Runs with PBEsol in VASP are used to find the biaxial strain in the (001) plane at which the band gap of YInN2 (P4/nmm) equals 0.62 eV within 0.01 eV. Calculations are available only at the following settings: -0.75, 0, +0.75 and +1.5 %.

At 0 %, the result is 0.58 eV.
The value is below the target, but the direction is not yet known, so we try −0.75 %. This gives 0.62 eV.
This lies within the tolerance of the target, so the search ends after two runs.